For LaPd3B (Pm-3m), we look for the pressure that brings the volume per atom to 16.258 Å³, allowing a tolerance of 0.080 Å³. Each run is a PBE calculation in SIESTA 5.4.2. Calculations can be run only at the settings 0, 4, 8 and 16 GPa.

At 0 GPa, the first calculation yields 17.259 Å³. We know that pressure lowers the volume per atom. With the current value too high, this points to 8 GPa as the next setting, and the run there gives 16.309 Å³. With this, the target of 16.258 Å³ is met within the tolerance, and we stop.